Calculations with PBE in the unnamed code are used to search 12 crystals that contain tin for a formation energy of -1.4086 eV/atom, within 0.1000 eV/atom. One candidate is calculated at a time. The table below lists the known mean atomic mass for each candidate.

| candidate | structure | mean atomic mass (u) |
|---|---|---|
| TiZn2SnO6 | C2/m | 39.3 |
| GeSn14C | F-43m | 109.2 |
| HfAl2SnO6 | P4/mmm | 44.7 |
| K2Sn2O3 | R-3m | 51.9 |
| Sn3As4 | P6_3/m | 93.7 |
| NiSnC | half-Heusler | 63.1 |
| ZrGeSn2O8 | I-4 | 44.1 |
| MgSn5O6 | P3m1 | 59.5 |
| Rb2SnCl6 | Fm-3m | 55.8 |
| SiSn3C4 | Amm2 | 54.0 |
| Ge2SnPb | R3m | 117.8 |
| Ge3Sn | P-4m2 | 84.1 |

Within crystals that contain tin, earlier results show a higher formation energy for most of those with a higher mean atomic mass. This serves as a guide in choosing among the candidates.

A first calculation, for Sn3As4, gives 0.1470 eV/atom.

The result lies above the target, so MgSn5O6 is taken next because of its lower mean atomic mass of 59.5 u. It gives -1.1896 eV/atom.

A linear estimate from the last two results places the target near a mean atomic mass of 53.9 u. The closest remaining candidate is SiSn3C4, at 54.0 u. Its result is 0.5969 eV/atom.

The value for SiSn3C4 departs from the target in the direction opposite to that expected. Factors other than the mean atomic mass are therefore involved. The search is continued. To lower the result, the next crystal has a lower mean atomic mass: TiZn2SnO6, at 39.3 u. Its calculation gives -1.9194 eV/atom.

Using a linear estimate from the last two results, the target corresponds to a mean atomic mass of about 42.3 u. ZrGeSn2O8 is closest with 44.1 u, and its calculation yields -1.9627 eV/atom.

The calculation for ZrGeSn2O8 runs against the rule of thumb, moving the result away from the target. Other influences besides the mean atomic mass must be present. The search continues. To raise the result, the next crystal has a higher mean atomic mass: K2Sn2O3, at 51.9 u. Its calculation gives -1.4291 eV/atom.

The crystal sought has thus been found after six runs.